The share of Al replaced by In at which the volume per atom of AlBN2 (P3m1) reaches 10.597 Å³ within 0.100 Å³ is sought. It is determined by PET-MAD-S 1.6 calculations with UPET. The settings available for runs are limited to 0, 33.3, 66.7 and 100 %.

The first run, at 0 %, gives 8.205 Å³. With the end of the range already tried and found too low, the remaining settings all lay on one side. Of these, 66.7 % was chosen next. It gave 9.715 Å³. Continuing in the same direction, a run at 100 % gives 10.547 Å³. With this, 10.597 Å³ is matched within the tolerance after three runs, and the search is closed.